We search 11 crystals that contain sodium for one with a band gap of 4.2 eV, within 0.2 eV, and calculate each candidate in turn with HSE06 in VASP 6.6.1. A relaxation with r2SCAN provides the crystal structures for these calculations.

Below, each candidate comes with its known mean atomic mass.

```
candidate      structure  mean atomic mass (u)
NaMgAs            P4/nmm                 40.74
NaScF4              R-3m                 23.99
KNaNb2O6             R3m                 34.39
NaNbO3               R3c                 32.78
Na3ScF6            Fm-3m                 22.79
NaBiTe2             R-3m                121.79
K3NaFeCl6           R-3m                 37.17
NaIn2CuTe2Se2         C2                 91.16
Na3InF6           P2_1/c                 29.78
NaLaZr2O6         P4/mmm                 44.03
NaIO4             I4_1/a                 35.65
```

Among crystals that contain sodium, a higher mean atomic mass mostly goes with a smaller band gap, according to earlier results. This guides which candidate we try.

1. For Na3InF6, the first candidate, we get 7.5 eV.
2. The result is too high. Next comes NaIn2CuTe2Se2, whose mean atomic mass is higher at 91.16 u, and it yields 1.2 eV.
3. The result is too low. Next comes NaMgAs, whose mean atomic mass is lower at 40.74 u, and it yields 1.8 eV.
4. This is too low, so we move to a crystal with a lower mean atomic mass: KNaNb2O6, with 34.39 u. It gives 3.7 eV.
5. From the last two points, a straight line gave about 32.72 u for the mean atomic mass at the target. NaNbO3, with 32.78 u, was nearest among those left and gave 4.3 eV.

This crystal meets the target of 4.2 eV, so the search ends after five runs.